This section asks what pressure brings the volume per atom of Ge3SnSe2S2 (Imm2) to 22.9 Å³. A tolerance of 0.2 Å³ applies, and the calculations use MACE-MPA-0 in MACE. Calculations are available only at 0, 0.5, 1 and 2 GPa.

The first setting tried is 0 GPa. It gives 25.4 Å³. So far the value is too high. The relevant fact is that pressure lowers the volume per atom. Accordingly, 1 GPa is tried next. Its result is 22.9 Å³. With this value the target is reached within the tolerance. The search is complete.